For Cu3SbSe4 (R3m), the question is at which pressure the density reaches 6.15 g/cm³, within 0.02 g/cm³. Calculations with PET-MAD-S 1.6 in UPET answer it one run at a time. It helps to keep in mind that the calculations cover just 0, 1.5, 3 and 4.5 GPa, and nothing beyond these settings.

We begin at 0 GPa, which gives 5.77 g/cm³.

It is known that pressure raises the density. Because the result obtained so far is too low, the next run uses 3 GPa, and it yields 6.02 g/cm³.

A straight line through the last two runs reaches the target at about 4.6 GPa. The nearest available setting is 4.5 GPa, which gives 6.14 g/cm³.

The target of 6.15 g/cm³ has now been reached closely enough, and the search finishes after three runs.

Taken together, the runs described above look like this, listed in the order they were performed.

```
pressure (GPa)  density (g/cm³)
0                          5.77
3                          6.02
4.5                        6.14
```